Search over biaxial strain in the (110) plane for a target density in FeSi (P2_13)

For FeSi (P2_13) we set out to find the biaxial strain in the (110) plane at which its density reaches 6.913 g/cm³, within 0.020 g/cm³, by calculation with HSE06 in VASP 6.6.1. The set of settings we were able to run comprises -4.5, -3, -1.5 and 0 % and nothing else.

Our starting point was 0 %, where the calculation gave 6.621 g/cm³.

Since stretching a crystal usually lowers its density, and the value found so far was too low, the search shifted to -3 %, where the result was 6.921 g/cm³. That is close enough to the target of 6.913 g/cm³, and no further runs were needed.